Using PET-OMat-S in UPET, we searched for the thickness of a film with (110) faces at which the mean nearest-neighbour distance of InP (zinc blende) came to 2.557 Å, within 0.001 Å. We were able to run the calculations at 4.2, 8.4, 12.6 and 16.8 Å and at no other settings.

The first run, at 12.6 Å, gave 2.559 Å. The value was above the target. Since one run could not show the direction, a second run was made at 8.4 Å, which gave 2.557 Å. As this was close enough to 2.557 Å, the search was finished.